## Finding the strain along [11-20] under uniaxial stress that gives MoSeS (P-6m2) a chosen band gap

At what strain along [11-20] under uniaxial stress does the band gap of MoSeS (P-6m2) reach 0.756 eV, to within 0.001 eV? We answer this with calculations using PBE+D3(BJ) in VASP 6.6.1. Only the settings -1.5, -1, -0.5 and 0 % are open to calculation, and no values in between can be tried.

Starting at 0 %, we find 0.676 eV. An extreme setting was used first, and it produced a value below what we want. The search can only go one way from there. The next run, with −0.5 %, gives 0.717 eV. Drawing a straight line through the last two results, we expect the target at roughly −0.98 %. We run at −1 %, the closest available setting, and obtain 0.757 eV. The search is finished, since this value is close enough to 0.756 eV. It took three runs.